Here I looked for the biaxial strain in the (001) plane that gives Cd2TeSe (P-4m2) a volume per atom of 31.015 Å³, allowing a deviation of 0.050 Å³. All runs used Stillinger-Weber in LAMMPS. One thing to be aware of is that the setting cannot be varied freely. Runs are possible at 0, +1, +2 and +3 % and at no other values.

Starting at +3 %, the value is 31.673 Å³.

The current result is too high, and stretching a crystal usually gives it more volume. Putting those two together, the next setting to try was +2 %. It gave 31.358 Å³.

From the last two runs, a linear estimate gives about +0.9 %. Taking the nearest available setting, +1 %, the result is 31.047 Å³.

That is close enough to 31.015 Å³, so no further runs were needed.